**Finding the biaxial strain in the (010) plane that gives DyTaO4 (P2/c) a chosen density**

This search uses PBEsol in VASP to find the biaxial strain in the (010) plane at which DyTaO4 (P2/c) reaches a density of 9.146 g/cm³ within 0.010 g/cm³. The available settings are -1, 0, +1 and +2 %. Any answer therefore has to be one of these values.

The first run, at +2 %, gives 9.053 g/cm³. The result so far is too low. Since stretching a crystal usually lowers its density, the next setting should lie on the side that corrects this, so we ran 0 %, which gave 9.244 g/cm³. A straight line through the last two runs reaches the target at about +1.0 %. The nearest available setting is +1 %, which gives 9.148 g/cm³. This meets the target within the tolerance, and the search stops here. All together, three runs were made.